## The pressure needed for a chosen band gap in Ge3N4 (I-43d)

For Ge3N4 (I-43d), which pressure brings the band gap to 4.442 eV, within 0.020 eV? We calculate it with PBE0@PBE, using GPAW 26.7.0. The crystal structures were relaxed beforehand with PBEsol, a different method from the one used here. Only 0, 2, 4 and 6 GPa are possible settings for a run here.

Run one, at 0 GPa: 4.065 eV. The first run used a setting at the end of the range. Its result was too low. Only settings on one side remain. The next run uses 4 GPa. It gives 4.317 eV.

Fit a straight line to the last two results and the target lands at roughly 6.0 GPa. At 6 GPa, the nearest setting, we get 4.436 eV. That lands within the tolerance around the target 4.442 eV, and we stop.